The search is for a crystal among 13 crystals of two elements whose minimum direct gap is 9.2 eV within 0.2 eV. Calculations with HSE06 in Quantum ESPRESSO are done for one candidate at a time. Structural relaxation was done separately with r2SCAN, and the relaxed structures were used as input.

The following table lists the mean atomic mass of the candidates, which is known beforehand.

\begin{tabular}{lrr}
\hline
candidate & structure & mean atomic mass (u) \\
\hline
La2O3 & R-3 & 65 \\
MoN2 & P-6m2 & 41 \\
MgO & rock salt & 20 \\
KBr & rock salt & 60 \\
NaI & rock salt & 75 \\
CdO & wurtzite & 64 \\
La2O3 & P-3m1 & 65 \\
LiBr & rock salt & 43 \\
CaCl2 & Pnnm & 37 \\
YN & P6\_3/mmc & 51 \\
BeO & P4\_2/mnm & 13 \\
AlN & rock salt & 20 \\
CaCl2 & Pbcn & 37 \\
\hline
\end{tabular}

Among crystals of two elements, minimum direct gap mostly falls as mean atomic mass rises according to earlier results. This trend was used to pick the next candidate.

LiBr was calculated first and gives 6.1 eV.

This is too low, so a crystal with a lower mean atomic mass is taken next: MgO, with a mean atomic mass of 20 u. It gives 6.6 eV.

The value is too low. A candidate with a lower mean atomic mass, BeO at 13 u, was calculated next and yields 9.1 eV.

With the target of 9.2 eV matched within tolerance, the search ends at this crystal after three runs.